The task is to find the strain along [100] under uniaxial stress at which HfTiV2O8 (Cmm2) has a density of 5.803 g/cm³, within 0.009 g/cm³. The calculations are carried out with MACE-MPA-0 in MACE. The set of available settings is limited to -2.4, -1.2, 0, +1.2 and +2.4 %.

At 0 %, the first calculation gives 5.713 g/cm³. The current value is too low, and stretching a crystal usually lowers its density. This points towards -2.4 %, where the result is 5.798 g/cm³. The target of 5.803 g/cm³ is met within the tolerance, and the search ends here.